The task is to pick, from 13 crystals of four elements, a crystal with a minimum direct gap of 2.0 eV within 0.1 eV. We calculate the minimum direct gap with PBE in GPAW, one candidate at a time. The table below lists the volume per atom of each candidate, taken from earlier calculations.

```
candidate            volume per atom (Å³)
NbGeAsO6 (P312)                      12.6
Ba2NbInO6 (P4/mmm)                   14.8
HgPbSeS (P3m1)                       33.5
BaSrTi2O6 (R3m)                      12.9
CsCdI2Cl (Pmmm)                      39.1
Al2SnPbO6 (R3)                       11.3
Y2ScAlO6 (P-6m2)                     12.9
ZnCdHg2S4 (Cm)                       24.9
Zn3Cd3Te4Se2 (P3m1)                  30.5
YSc2Al3O9 (Cmmm)                     10.0
CsLu2AsC (P4mm)                      33.2
Sc2AlInN4 (Cmmm)                     11.1
ZrHf2TiO8 (Cmm2)                     12.3
```

In earlier results for crystals of four elements, the volume per atom and the minimum direct gap mostly move in opposite directions, those with a larger volume per atom having a smaller minimum direct gap. We follow this trend in choosing.

The first candidate is ZnCdHg2S4, and its minimum direct gap comes out as 0.4 eV.

Being below the target, this points to a smaller volume per atom, so we try YSc2Al3O9 at 10.0 Å³. It yields 2.0 eV.

The result agrees with 2.0 eV within the tolerance, so this is the crystal that was sought.